Question: which of 14 films that contain selenium has an ionisation energy of 6.04 eV, within 0.05 eV? The ionisation energy is calculated with LDA in CP2K 2026.2, one candidate at a time. Structures: relaxed first with PBEsol, a separate method.

We start from known values. Earlier calculations give the following band gap for the candidates:

| candidate | crystal structure | film | band gap (eV) |
|---|---|---|---|
| SnPb2Se3(11-20) | P-3m1 | 8.5 Å | 0.689 |
| Sb4Te3Se3(010) | C2/m | 4.1 Å | 1.000 |
| Sc2SeSO(11-20) | P6_3mc | 3.6 Å | 1.829 |
| MgZnSe2(11-20) | R3m | 8.2 Å | 2.150 |
| Ge3SnTe2Se2(010) | Cm | 6.2 Å | 0.546 |
| GaCuSeS(010) | Cc | 3.8 Å | 1.953 |
| Cu2GeSe3(010) | Cc | 11.8 Å | 0.172 |
| Zn2Hg3Te4Se(11-20) | R3m | 6.6 Å | 1.208 |
| Zn3Cd2SeS4(11-20) | R3m | 5.9 Å | 1.885 |
| Pb2TeSe(110) | Pmc2_1 | 12.9 Å | 0.619 |
| Te8Se(100) | C2 | 7.4 Å | 0.779 |
| MnHgTeSe(11-20) | P3m1 | 8.8 Å | 0.194 |
| Zn5Se2S3(100) | C2 | 8.6 Å | 1.403 |
| Ge3TeSeS(010) | Cm | 5.9 Å | 0.580 |

Earlier data on films that contain selenium help here. Those with a larger band gap tend to have a higher ionisation energy. So the band gap points to the next candidate.

1. The first candidate is Te8Se(100). Its ionisation energy comes out at 5.09 eV.
2. Too low. Next comes a crystal with a larger band gap, GaCuSeS(010) (1.953 eV). Result: 5.79 eV.
3. Since the result is too low, the next candidate has a larger band gap. This is MgZnSe2(11-20), with 2.150 eV. Its result: 6.04 eV.

The result is within the tolerance. The search ends with this crystal.